We want the share of As replaced by Bi that brings the transverse speed of sound of YAs (rock salt) to 2.94 km/s, give or take 0.05 km/s. Calculations with PET-OMAD-S, run in UPET, are used to find it. Runs can only be done at 0, 25, 50, 75 and 100 %. Nothing in between is available.

First run at 50 %: 2.35 km/s. That is too low, and one run does not show which way to go, so a second run is made at 0 %. It gives 2.94 km/s. Inside the tolerance, so no further runs are needed. Two runs in all.